Out of 12 crystals of space group Cmcm, which one comes to a Debye temperature of 296.1 K, within 20.0 K? We check the candidates one after another with PBEsol in the unnamed code.

To guide the search, the mean atomic mass of each candidate is listed below:

```
candidate	mean atomic mass (u)
MgVO3	24.6
V3Mo	62.2
CsAg2I3	121.6
RbAg2I3	113.7
BaZnO2	58.7
NiMoO4	36.4
KAg2I3	105.9
ZrPb2	168.5
Ca2AuN	72.8
TiAl2O5	22.7
ZrSn2	109.5
Al2SnO5	31.6
```

For crystals of space group Cmcm, earlier results show that mean atomic mass and Debye temperature tend to move in opposite directions: a higher mean atomic mass mostly means a lower Debye temperature. We use this to pick the next candidate.

The search begins with KAg2I3, giving 111.5 K. The value lies below the target. A crystal with a lower mean atomic mass should help, so V3Mo (62.2 u) is next, giving 349.7 K. A linear estimate from the last two results points to a mean atomic mass near 72.0 u. Of those still untested, Ca2AuN is closest at 72.8 u, and it comes out at 292.9 K. That settles it: this crystal is the one we were after.